Finding the thickness of a film with (10-10) faces that gives BP (wurtzite) the wanted band gap

The question was which thickness of a film with (10-10) faces brings the band gap of BP (wurtzite) to 0.503 eV, give or take 0.010 eV. I answered it with PBE+D4 runs in CP2K. The structures were relaxed first, with PBEsol. These calculations used them as they were. Keep in mind that the settings are limited to 8.3, 11, 13.8 and 16.5 Å.

The starting point was 13.8 Å, which gave 0.544 eV. The value was too high. With one point I didn't know the direction, so I tried 16.5 Å. That gave 0.501 eV. So 16.5 Å does it, with 0.501 eV. In total I needed two runs.